### Which strain along [100] under uniaxial stress gives the target density for Ti2Pt2SiGe (P-4m2)

To find out which strain along [100] under uniaxial stress brought the density of Ti2Pt2SiGe (P-4m2) to 9.70 g/cm³ (within 0.01 g/cm³), I did a series of calculations in the unnamed plane-wave code with PBEsol. Only the settings -3.6, -2.4, -1.2 and 0 % were available for runs, so I could not check anything in between.

The starting point was -1.2 %, and the run there gave 9.62 g/cm³.

With the result too low, I used the fact that stretching a crystal usually lowers its density to pick the side of the next step. -3.6 % gave 9.70 g/cm³. The result was within the tolerance, which ended the search after two runs.